The aim is to find the biaxial strain in the (110) plane at which TiN (rock salt) has an in-plane stress of -12.652 GPa (within 1.000 GPa), using PBEsol calculations carried out with VASP. Only the settings -2, -1, +1 and +2 % were accessible in the calculations.

Starting at +1 %, the calculation yields 5.964 GPa.

The value obtained so far is too high. Since more stretching needs more tensile stress, the next run uses -1 %, which gives -6.368 GPa.

A linear estimate from the last two points puts the target near -2.0 %, so the next run is at -2 %, the closest available setting. It yields -13.350 GPa.

With this value inside the tolerance, the search is complete.

Listed in the following table, in the order in which they were carried out, are all runs described above.

| strain (%) | in-plane stress (GPa) |
|---|---|
| 1 | 5.964 |
| -1 | -6.368 |
| -2 | -13.350 |